At which strain along [100] under uniaxial stress does the uniaxial stress of Ni2SiGe (Pmc2_1) reach -1.638 GPa, within 0.200 GPa? I ran MACE-MPA-0 calculations in MACE to find out. The runs are limited to the following settings: -3, -1.5, +1.5 and +3 %.

At +3 % the result is 1.866 GPa. The value so far is too high. Since more stretching needs more tensile stress, the next run goes to +1.5 %, which gives 0.917 GPa. Drawing a straight line through the last two results puts the target near -2.5 %. I ran the nearest setting, -3 %, and got -1.730 GPa. Close enough to the target of -1.638 GPa. Done after three runs.

Below is the full list of runs, in the order I made them.

```
strain (%)  uniaxial stress (GPa)
3                           1.866
1.5                         0.917
-3                         -1.730
```